Calculations with PET-OMat-S+D3(BJ) in UPET 0.3.1, performed for one candidate at a time, were used to find which of 13 crystals that contain bromine has a formation energy of −1.56 eV/atom, within 0.04 eV/atom. For each candidate, the table below lists the mean nearest-neighbour distance from earlier calculations.

```
candidate,mean nearest-neighbour distance (Å)
NiBrCl (R3m),2.440
CsRbGa2BrCl5 (Imm2),2.718
Cs2Ag4IBrCl4 (Pm),2.764
KBr (rock salt),3.285
Cs3La3Si2Br4 (Cc),3.115
InAgBr4 (P2_1/c),2.684
Cs4ZrHfI8Br4 (C2/m),3.035
Cs2ZnSnBr6 (I4/m),2.909
CsRbIn2BrCl5 (Imm2),2.833
Cs4ZrHfI7Br5 (P1),3.008
Cs2SnBr6 (Fm-3m),2.917
Rb2GeSnIBr5 (Pmmm),3.050
Zn2PBr (P3m1),2.367
```

Among crystals that contain bromine, a larger mean nearest-neighbour distance has mostly gone with a lower formation energy in earlier results. The search was guided by this relation.

For Cs4ZrHfI8Br4, the first candidate, the calculated formation energy is −1.71 eV/atom. The result falls short of the target. Moving to a smaller mean nearest-neighbour distance, we calculated Cs2SnBr6 (2.917 Å) and obtained −1.56 eV/atom. This crystal is therefore the one sought, and the search ended after two runs.